Target: a mean nearest-neighbour distance of 2.4999 Å (tolerance 0.0010 Å) for MnCrGa2 (Heusler), to be reached by adjusting the shear strain between [110] and [001]. Method LDA, code GPAW 26.7.0. Only the settings 0, +0.75, +1.5 and +2.25 % are available for runs.

A first calculation at 0 % yields 2.5277 Å. The value from the first run, taken at a range limit, exceeds the target. The search continues on the one open side with +0.75 %, which gives 2.5184 Å.

From the last two runs, a linear estimate gives roughly +2.24 %. The closest setting that can be used is +2.25 %. It yields 2.4997 Å. This is within the tolerance, and the search ends after three runs.